### The density of Mo2TeSeS2 (P3m1) as a function of the biaxial strain in the (0001) plane

To find the biaxial strain in the (0001) plane for which the density of Mo2TeSeS2 (P3m1) equals 6.41 g/cm³ within 0.03 g/cm³, we run a series of LDA calculations in SIESTA 5.4.2. Runs can be carried out at -3, -1.5, 0, +1.5 and +3 % but not in between or beyond these settings.

The first run, at -1.5 %, gives 6.86 g/cm³. So far the value is too high. Since stretching a crystal usually lowers its density, the next run moves to the side that this points to, with +1.5 %, and gives 6.55 g/cm³. A straight line through the last two runs reaches the target at about +2.9 %. The nearest available setting is +3 %, which gives 6.40 g/cm³. The result falls within the tolerance, which completes the search in three runs.